### Minimum direct gap of WMoSe2S2 (P-6m2) as a function of biaxial strain in the (0001) plane

We want the biaxial strain in the (0001) plane at which WMoSe2S2 (P-6m2) has a minimum direct gap of 1.352 eV, give or take 0.020 eV. I used LDA in PySCF to find it. Before these calculations, the structures were relaxed with PBE+D3(BJ). I can only run it at -0.75, 0, +0.75 and +1.5 %.

Starting at 0 %, I got 1.224 eV.

The result falls short of the target. One run can't tell me which way to move, so I tried -0.75 % as well. It came out at 1.341 eV.

That result meets the target within the tolerance. No further runs are needed.